Objective: the pressure at which LaInPdO4 (I4mm) has a volume per atom of 13.467 Å³, to within 0.070 Å³. Method: PBE as implemented in Quantum ESPRESSO. Calculations are available only at the following settings: 0, 4, 8 and 16 GPa.

Starting at 16 GPa, the calculation returns 12.503 Å³. The current value is too low. Since pressure lowers the volume per atom, the next run uses 8 GPa and gives 13.086 Å³. Taking the last two results as linear gives about 2.8 GPa for the target. The nearest available setting is 4 GPa, with 13.440 Å³. This lies within the tolerance, and the search ends.